Matching a required maximum zone-centre phonon frequency without LO shift within crystals of space group Pmma

I am looking for a crystal among 10 crystals of space group Pmma whose maximum zone-centre phonon frequency without LO shift is 660.87 cm⁻¹, give or take 20.00 cm⁻¹. Each candidate is calculated separately with HSE06 in the unnamed code.

From earlier calculations I already have the volume per atom of every candidate. They are listed here.

| candidate | volume per atom (Å³) |
|---|---|
| ZrTaN2 | 11.11 |
| PtMo | 14.90 |
| IrMo | 14.49 |
| TaMoN2 | 10.15 |
| TaVB4 | 8.41 |
| NiMo | 12.72 |
| TiPd | 15.36 |
| CoMo | 12.40 |
| VPt | 13.81 |
| NiW | 12.97 |

Earlier results for crystals of space group Pmma show that those with a larger volume per atom mostly have a lower maximum zone-centre phonon frequency without LO shift. This relation guides the choice among the candidates.

First run: PtMo, giving 229.80 cm⁻¹. Below the target, so next comes ZrTaN2, whose volume per atom is smaller at 11.11 Å³. It gives 674.68 cm⁻¹. That is within tolerance of the target, so this is the crystal the search was for.